Calculations with SevenNet-0 in SevenNet were made for one candidate after another, to find among 14 point defects in crystals that contain arsenic one with a change in volume per atom of 8.35 % within 0.20 %.

Before the search, the distance to the site's neighbours of each candidate was known from earlier calculations. The values were these.

```
candidate	crystal structure	defect	mean distance to neighbours (Å)
AlGa4As5	R3m	Ge-doped, cell of 30 atoms	2.52
Li2BiAsO6	R3	Si-doped, cell of 40 atoms	1.84
Ga3As2P	I-4m2	C-doped, cell of 30 atoms	2.07
SrAs2O6	P-31m	Ge-doped, cell of 27 atoms	1.92
Al4SbAsP2	P-42m	Se-doped, cell of 32 atoms	2.51
Cd2As2O7	C2/m	Cl-doped, cell of 33 atoms	2.96
Al2InAsP2	P3m1	25% Se	2.63
ScAl2As3	P-6m2	25% Pb	3.25
In7As6P	R3	Zn-doped, cell of 28 atoms	2.51
In3AsP2	I4/mmm	6.67% Pb	2.93
Ca2AsH	P4/mmm	S-doped, cell of 32 atoms	3.04
Al4SbAs3	Amm2	16.7% Ge	2.46
TaNb3AsP3	Cm	Ge-doped, cell of 24 atoms	2.61
Al4Ga2As5P	P3m1	12.5% Hg	2.60
```

The choice of candidates followed earlier results for point defects in crystals that contain arsenic, in which a larger distance to the site's neighbours mostly came with a larger change in volume per atom.

First, Al4SbAs3 with 16.7% Ge was calculated, giving -0.85 %. The result fell short of the target, and ScAl2As3 with 25% Pb, whose distance to the site's neighbours was 3.25 Å, was chosen for its larger distance to the site's neighbours. It gave 8.43 %. This was the crystal that had been looked for, and the search ended.